Among 9 crystals of space group P4/mmm, one with a transverse speed of sound of 3.54 km/s, within 0.04 km/s, was sought. The transverse speed of sound was calculated for one candidate at a time with SevenNet at the SevenNet-0 level.

The table below gives the mean nearest-neighbour distance of each candidate, as obtained in earlier calculations.

\begin{tabular}{lr}
\hline
candidate & mean nearest-neighbour distance (Å) \\
\hline
Ba2ZrPbO6 & 2.3139 \\
Ba3Zr2HfO9 & 2.2862 \\
Ba2ScBiO6 & 2.2777 \\
Ba2ZrRuO6 & 2.2230 \\
ZrHfN2 & 2.2875 \\
CdCo2Si & 2.4488 \\
BaZrAl2O6 & 2.0179 \\
Mg6InSn & 3.1714 \\
Ca2MgAsN & 2.4472 \\
\hline
\end{tabular}

Among crystals of space group P4/mmm, a larger mean nearest-neighbour distance has mostly been found together with a lower transverse speed of sound in earlier results. The choice of the next candidate is guided by this. The first candidate was ZrHfN2, for which a transverse speed of sound of 3.09 km/s was obtained. The value falls short of the target. Accordingly, BaZrAl2O6, whose mean nearest-neighbour distance is smaller at 2.0179 Å, was calculated next and yielded 4.06 km/s. A linear estimate from the last two results placed the target at a mean nearest-neighbour distance of about 2.1624 Å. The nearest candidate left was Ba2ZrRuO6 (2.2230 Å), which gave 3.36 km/s. The search was ended without a match. From the results obtained so far and the rule by which the search was guided, the mean nearest-neighbour distance of the wanted crystal is expected to lie between 2.0179 Å and 2.2230 Å, but none of the untried candidates falls in that interval. The closest result was obtained for Ba2ZrRuO6, with 3.36 km/s.